Setting the mean nearest-neighbour distance of SiGe3 (P-4m2) through the biaxial strain in the (001) plane

The goal is a mean nearest-neighbour distance of 2.394 Å for SiGe3 (P-4m2), within 0.001 Å. We look for the biaxial strain in the (001) plane that gives it. The runs use PBEsol in GPAW 26.7.0. Nothing between the listed points is computed. The available settings are -3, -2, -1 and 0 %.

Start with 0 %. The value comes out at 2.424 Å. The value came out too high. What we know is that stretching a crystal usually moves its atoms apart. So −1 % is the sensible next step. It gives 2.414 Å.

Use the last two points for a linear estimate. That gives about −3.0 %. The available setting nearest to it is −3 %, with 2.395 Å. That is close enough to the target. The search took three runs.